At which biaxial strain in the (001) plane does the mean nearest-neighbour distance of Al2NiRh (P4/mmm) come to 2.5271 Å, within 0.0009 Å? This was determined from PET-OMat-S calculations in UPET 0.3.1. Calculations can be carried out at -3.6, -2.4, -1.2 and 0 % only.

Starting at -1.2 %, the result is 2.5299 Å.

The value so far is too high. Since stretching a crystal usually moves its atoms apart, the next run uses -2.4 %, which gives 2.5254 Å. No setting was found that meets the tolerance. The target of 2.5271 Å lies between the results for the neighbouring settings -2.4 % and -1.2 %, but neither result falls within tolerance. The closest is -2.4 %, with 2.5254 Å. A straight line between the two results reaches the target at about -1.9 %.